Among 10 crystals that contain titanium, we search for one with a refractive index of 2.496, within 0.010. Candidates are calculated one at a time with PBEsol in the unnamed plane-wave code.

Each candidate's minimum direct gap, as obtained in earlier calculations, is given in the table.

```
candidate         structure  minimum direct gap (eV)
BaTiO3                 P4mm                     2.22
SrTiO3               I4/mcm                     1.98
ThZrTiO6                 Cm                     3.39
TiSiO4                F-43m                     4.37
SrTiO3     cubic perovskite                     2.19
TiO2               I4_1/amd                     2.44
TiO2                 rutile                     1.87
BaTiO3                 Amm2                     2.46
Ba2ZrTiO6             Fm-3m                     2.39
BaTiO3                  R3m                     2.62
```

In crystals that contain titanium, earlier results link a larger minimum direct gap mostly to a lower refractive index. This trend guides which candidate comes next.

The first candidate is ThZrTiO6, with a refractive index of 2.237. This is too low, so a crystal with a smaller minimum direct gap is next: BaTiO3 (Amm2), at 2.46 eV. It gives 2.461. Linear estimation from the last two results suggests a minimum direct gap near 2.31 eV. Among the remaining crystals, Ba2ZrTiO6 with 2.39 eV is closest and gives 2.382. With Ba2ZrTiO6, the result moved away from the target despite its minimum direct gap. The minimum direct gap is thus only a partial guide, and the search proceeds. Since the value falls short of the target, SrTiO3 (cubic perovskite) follows, with a smaller minimum direct gap (2.19 eV) and a result of 2.511. A straight line through the last two points meets the target at a minimum direct gap of about 2.21 eV, so BaTiO3 (P4mm) (2.22 eV) is next. It gives 2.491. This crystal satisfies the target within tolerance and is the one sought.